# Finding the pressure that gives AlN (wurtzite) a chosen maximum zone-centre phonon frequency without LO shift

In this search, the setting that changes is the pressure, and the goal is a maximum zone-centre phonon frequency without LO shift of 726.3 cm⁻¹ for AlN (wurtzite), within 1.0 cm⁻¹. All runs use PBEsol in VASP 6.6.1. The calculations can only be carried out at a fixed set of settings, namely 0, 1.5, 3, 4.5 and 6 GPa.

At 0 GPa, the starting point, the result is 715.3 cm⁻¹. The first run already used a setting at one end of the available range, and its result came out too low. That leaves only settings on one side to try, so the next run uses 1.5 GPa. It gives 721.1 cm⁻¹. The last two points, joined by a straight line, suggest about 2.8 GPa. So the next run is at 3 GPa, the nearest setting, with a result of 726.9 cm⁻¹. With 726.9 cm⁻¹ at 3 GPa, the 726.3 cm⁻¹ target is met after three runs.

Here are the same runs again, set out in a table in the sequence in which they were done.

```
pressure (GPa)  max. phonon at Γ, no LO shift (cm⁻¹)
0                                              715.3
1.5                                            721.1
3                                              726.9
```